**Screening crystals of space group Cmmm that contain oxygen by minimum direct gap**

Using r2SCAN in the unnamed plane-wave code, we work through 12 crystals of space group Cmmm that contain oxygen, one at a time, in search of a minimum direct gap of 4.29 eV within 0.10 eV. The table below collects the formation energy of every candidate from earlier calculations.

| candidate | formation energy (eV/atom) |
|---|---|
| BaSrHf2O6 | −3.63 |
| YNbO4 | −3.29 |
| NbBiO4 | −2.12 |
| SrCaZr2O6 | −3.54 |
| Mg3ZnO4 | −2.61 |
| Ba2SrTi3O9 | −3.42 |
| InAsO4 | −1.44 |
| NbSbO4 | −2.05 |
| SrZn2O3 | −1.88 |
| Ba3HfTi2O9 | −3.48 |
| VAlO4 | −2.76 |
| HfTiO4 | −3.51 |

Among crystals of space group Cmmm that contain oxygen, a higher formation energy mostly goes with a smaller minimum direct gap, according to earlier results. The search uses this to pick the next candidate.

Our first calculation, for HfTiO4, gives a minimum direct gap of 2.65 eV. This is too low, so we turn to a crystal with a lower formation energy: BaSrHf2O6, with −3.63 eV/atom, which gives 4.36 eV. The value lies within the tolerance, so this is the crystal in question and no further candidates need checking.